The runs below search for the biaxial strain in the (100) plane that gives Ca4HfN4 (P-1) a strain normal to the plane of 0.765 %, allowing 0.200 % either way. They were done with PBEsol in Quantum ESPRESSO. The data set contains runs for -2, -1, +1 and +2 %, and for no other settings.

The first run, at +1 %, gives -0.825 %. The value so far is too low. Since a crystal that is stretched in a plane usually gets thinner across it, the next run uses -2 %, which gives 1.827 %. A straight line through the last two runs reaches the target at about -0.8 %. The nearest available setting is -1 %, which gives 0.891 %. This meets the target of 0.765 % within the tolerance. The search took three runs in total.